To find which of 12 crystals of three elements had a Fermi velocity of 14.239 ×10⁵ m/s (tolerance 0.200 ×10⁵ m/s), I calculated the Fermi velocity candidate by candidate using Quantum ESPRESSO with PBEsol.

I started from the volume per atom values that earlier calculations had produced for the candidates:

\begin{tabular}{lrr}
\hline
candidate & structure & volume per atom (Å³) \\
\hline
CoNiPt & Imm2 & 12.1 \\
MgInAg2 & Heusler & 18.3 \\
AlWN2 & P3m1 & 11.0 \\
Mn2CoNi & P2/m & 10.2 \\
Ti2SiC & P-6m2 & 12.9 \\
LiNi2Ge & Heusler & 11.0 \\
HfAlCu2 & Heusler & 14.4 \\
Nb2GaRh & Pmmm & 15.5 \\
HfRu2Ge & P4/mmm & 15.0 \\
CrRu2Si & Heusler & 12.5 \\
FeCoPt2 & I-4m2 & 13.2 \\
HfMoN & P3m1 & 13.4 \\
\hline
\end{tabular}

I relied on a trend seen in earlier results for crystals of three elements: a larger volume per atom mostly came with a higher Fermi velocity. The first candidate was CoNiPt, and its Fermi velocity came out as 3.351 ×10⁵ m/s. The result was below the target, so the next candidate needed a larger volume per atom. I chose MgInAg2 (18.3 Å³), which gave 14.115 ×10⁵ m/s. That matched the target of 14.239 ×10⁵ m/s within the tolerance, which made this crystal the answer.